You want to know what pressure brings the mean nearest-neighbour distance of TiSiO4 (I4_1md) to 1.8324 Å, give or take 0.0004 Å. I find out with rigid-ion Morse in LAMMPS. I can run the calculations at 0, 1.5, 3, 4.5 and 6 GPa and at no other settings.

I start at 0 GPa and get 1.8386 Å. At this point the result is too high, and pressure usually brings the atoms closer together. That points to 3 GPa, and the run there gives 1.8346 Å. Drawing a straight line through the last two results, I expect the target near 4.6 GPa. I run the nearest available setting, 4.5 GPa, and get 1.8326 Å. This meets the target 1.8324 Å within the tolerance, so no further runs are needed.